One candidate at a time, the effective electron mass is calculated with PBE in VASP until one of 11 crystals of two elements gives 0.28 mₑ within 0.01 mₑ.

Band gap of each candidate, from earlier calculations:

```
candidate    structure  band gap (eV)
MgF2            rutile           6.85
SiO2            I4/mmm           5.36
NaF          rock salt           6.09
Ge3C5            P-43m           1.01
ZnP2            P2_1/c           0.75
NaCl         rock salt           5.00
YbSe         rock salt           1.95
TlCl       zinc blende           3.26
NaBr         rock salt           4.06
MgSe         rock salt           1.75
SnO2          P6_3/mmc           1.38
```

For crystals of two elements, band gap and effective electron mass have mostly risen together in earlier results: a larger band gap, a larger effective electron mass. Candidates are picked accordingly.

First candidate: TlCl, with an effective electron mass of 0.73 mₑ. The result is too high. The next candidate is ZnP2, with a smaller band gap of 0.75 eV. It gives 0.27 mₑ. That matches the target within tolerance. The search ends with this crystal.